Calculations with PBEsol in the unnamed code are used to find the biaxial strain in the (001) plane at which Ca2VN3 (C2/c) attains a density of 3.38 g/cm³, to within 0.01 g/cm³. Runs can be carried out at 0, +0.75, +1.5 and +2.25 %, and at no other setting.

The opening run is made at 0 % and gives 3.50 g/cm³.
It is known that stretching a crystal usually lowers its density. As the result so far is too high, the search moves to +0.75 %, where the value is 3.46 g/cm³.
A straight line through the last two runs reaches the target at about +2.25 %. The nearest available setting is +2.25 %, which gives 3.39 g/cm³.
The target of 3.38 g/cm³ is thereby met within the tolerance, and the search ends after three runs.